Calculations with r2SCAN, performed in VASP 6.6.1, are used to find the biaxial strain in the (11-20) plane that brings the mean nearest-neighbour distance of TiMo3CN3 (P3m1) to 2.121 Å within 0.002 Å. The set of settings for which runs are possible is limited to -2.25, -1.5, -0.75 and 0 %.

The initial run is performed at 0 % and gives 2.149 Å. It is known that stretching a crystal usually moves its atoms apart. With the value so far too high, −0.75 % was therefore calculated next, giving 2.138 Å. The last two runs define a straight line that meets the target near −1.91 %. The closest setting that can be used is −2.25 %, which gives 2.117 Å. A setting between −2.25 % and −0.75 % is required, since the target lies between their results. At −1.5 %, 2.127 Å is obtained. Neither −2.25 % nor −1.5 % gives a result within the tolerance of the target, although these neighbouring settings bracket 2.121 Å. The closest result is that of −2.25 %, 2.117 Å. By linear interpolation, the target would be reached at about −1.95 %.